This page records a search for the pressure at which the volume per atom of GaN (wurtzite) comes to 11.20 Å³, with a tolerance of 0.04 Å³. All runs use PBE in the unnamed code. We can run calculations at 0, 2.1, 9 and 15 GPa and at no other settings.

The search begins with a run at 2.1 GPa, giving 11.62 Å³.

As pressure lowers the volume per atom, and the result so far is too high, 9 GPa is tried next. It yields 11.22 Å³. This meets the target of 11.20 Å³ within the tolerance, so no further runs are needed.